Target: a formation energy of -3.0268 eV/atom, within 0.1000 eV/atom, among 12 crystals that contain barium. Each candidate is calculated in turn with MACE-MPA-0 in MACE.

Values of volume per atom from earlier calculations are given for each candidate in the table below.

```
candidate             volume per atom (Å³)
BaAl2PbO6 (P4/mmm)                    11.8
CsBaBr3 (Pnma)                        43.8
BaCaZn2Ge2 (P-6m2)                    25.2
BaCaHf2O6 (Pmm2)                      14.4
BaSrZrRuO6 (Cm)                       14.0
BaSrHfTiO6 (P4/mmm)                   13.7
BaSrHf6O12 (R3m)                      13.5
Ba2SnPbO6 (P4/mmm)                    15.6
BaSn2PbO6 (Pmm2)                      14.5
Ba4NbInO8 (C2/m)                      17.3
Ba4Ti5PbO15 (P4/mmm)                  13.0
BaCa3O (Pm-3m)                        30.1
```

Among crystals that contain barium, a larger volume per atom has mostly gone with a higher formation energy in earlier results. The choice is guided by this.

BaSn2PbO6 is calculated first. Its formation energy comes out as -1.9303 eV/atom. To bring the result down, Ba4Ti5PbO15 is calculated next, with a smaller volume per atom of 13.0 Å³. It gives -3.0632 eV/atom. This crystal meets the target. The search was completed in two runs.